The question addressed here is what pressure gives ZrRuPb2O6 (Fm-3m) a volume per atom of 13.35 Å³, allowing a deviation of 0.03 Å³. It is answered by calculations with SevenNet-l3i5 in SevenNet 0.13.0. The available settings are limited to 0, 2, 4 and 8 GPa.

The search begins at 8 GPa, where the result is 13.07 Å³. So far the value is too low. It is known that pressure lowers the volume per atom. The search therefore continues with 2 GPa, and the result is 13.51 Å³. From a linear estimate based on the last two runs, about 4.2 GPa is expected to give the target. The calculation is therefore run at 4 GPa and returns 13.36 Å³. This agrees with the target of 13.35 Å³ within the tolerance, and the search ends after three runs.